Screening films that contain tellurium for a prescribed ionisation energy

We search 16 films that contain tellurium for an ionisation energy of 4.45 eV, allowing a tolerance of 0.06 eV. Each candidate is treated individually with GPAW 26.7.0 at the PBE level. The crystal structures were relaxed beforehand with PBEsol.

Previously calculated values of the band gap are available for all candidates and are reported in the table that follows.

| candidate | crystal structure | film | band gap (eV) |
|---|---|---|---|
| Cd2HgTe2Se(11-20) | P3m1 | 4.5 Å | 1.909 |
| Zn2HgTe2Se(100) | Imm2 | 4.3 Å | 1.724 |
| Sn2TeSe(11-20) | R-3m | 8.6 Å | 0.557 |
| Te8S(100) | C2 | 3.7 Å | 1.046 |
| GeTe(11-20) | R3m | 10.4 Å | 0.571 |
| HgCdTe2(11-20) | P3m1 | 4.6 Å | 2.135 |
| Mg4TeSeS2(11-20) | P3m1 | 6.3 Å | 2.604 |
| Ge2TeS(11-20) | R3m | 4.0 Å | 0.962 |
| Cd2TeSe(11-20) | P3m1 | 4.4 Å | 2.195 |
| ZnTe(10-10) | P6_422 | 6.2 Å | 1.060 |
| Sn2PbTe2Se(11-20) | P3m1 | 4.4 Å | 1.067 |
| MgZn2Te3(11-20) | P3m1 | 8.7 Å | 2.094 |
| AuSbTe2(11-20) | R3m | 4.2 Å | 0.155 |
| Zn2TeSe(10-10) | – | 7 Å, Se at the surface | 1.967 |
| Sn2TeS(010) | Cm | 6.4 Å | 0.167 |
| HgZnTe2(11-20) | R3m | 4.4 Å | 1.789 |

Among films that contain tellurium, previous calculations indicate that a larger band gap generally accompanies a higher ionisation energy, and the selection is made accordingly. The initial candidate, Sn2TeS(010), returns an ionisation energy of 4.24 eV. The value lies below the target. The next candidate, Sn2TeSe(11-20), has a larger band gap of 0.557 eV and gives 4.49 eV. Accordingly, this is the crystal in question, and the search ends here.